Task: find the pressure at which Cd5SeS4 (R3m) has a band gap of 2.204 eV, give or take 0.009 eV. Each run uses mBJ in VASP. The structures were relaxed beforehand with PBE. Calculations can be run at 0, 2, 4 and 6 GPa, and at no other setting.

A first calculation at 0 GPa gives 2.065 eV. Starting at an extreme setting gave a value that was too low. Only one direction is now open. The next run uses 2 GPa and returns 2.126 eV.

A straight line through the last two runs reaches the target at about 4.6 GPa. The nearest setting available is 4 GPa. It gives 2.179 eV. That step went the right way but not far enough. We go further, to 6 GPa. This gives 2.222 eV. Settings 4 GPa and 6 GPa sit next to each other. Their results lie either side of 2.204 eV. Neither falls within the tolerance. The best available is 6 GPa, at 2.222 eV. Drawing a line between the two results gives about 5.2 GPa.